**A target band gap among crystals that contain titanium**

We seek, among 9 crystals that contain titanium, a crystal whose band gap equals 2.42 eV to within 0.09 eV. Each candidate is computed in turn with WC in ABINIT.

The table below lists the formation energy of each candidate, known from earlier calculations.

| candidate | structure | formation energy (eV/atom) |
|---|---|---|
| TiAl | P4/mmm | −0.42 |
| TiIrAs | half-Heusler | −0.83 |
| Ba2ZrTiO6 | Fm-3m | −3.29 |
| BaSrZrTiO6 | F-43m | −3.29 |
| TiSnO3 | P4mm | −2.36 |
| TiMo | Cmmm | −0.10 |
| TiSnO3 | cubic perovskite | −2.29 |
| LiTiAlPd | F-43m | −0.59 |
| TiMo | R-3m | 0.17 |

Guided by earlier results for crystals that contain titanium, in which a higher formation energy mostly accompanies a smaller band gap, the search picks candidates accordingly.

The calculation for TiSnO3 (P4mm) comes first and returns 0.96 eV. A lower formation energy is needed, and Ba2ZrTiO6 (−3.29 eV/atom) is calculated next, returning 2.37 eV. The result matches the target of 2.42 eV, so this crystal is the one sought.